Search among crystals of space group Pm-3m for a specified value of the longitudinal speed of sound

Which of 11 crystals of space group Pm-3m has a longitudinal speed of sound of 3.6 km/s, to within 0.1 km/s, is determined by calculating one candidate after another with PBEsol in VASP.

The following table gives the known mean atomic mass of each candidate.

| candidate | mean atomic mass (u) |
|---|---|
| Y4Bi3As | 132 |
| CaPb3Se4 | 122 |
| Mg8Ge3Sn | 44 |
| Mg8SiSn3 | 48 |
| La3YS4 | 79 |
| Ti3AlN4 | 28 |
| Mg3PCl3 | 30 |
| SrCa3F8 | 30 |
| Y3ScP4 | 54 |
| Na4IF3 | 34 |
| Ca3AsF3 | 36 |

The choice of the next candidate was guided by earlier results for crystals of space group Pm-3m, according to which the longitudinal speed of sound mostly falls as the mean atomic mass rises.

1. Starting with Ca3AsF3, a value of 5.7 km/s is obtained.
2. This result is too high, so a crystal with a higher mean atomic mass is taken next: La3YS4, with a mean atomic mass of 79 u. It gives 5.2 km/s.
3. Since the value is too high, the search moves to a higher mean atomic mass. For CaPb3Se4, with 122 u, 3.6 km/s is obtained.

As this value lies within the tolerance of the target, the search among the crystals was concluded with this candidate.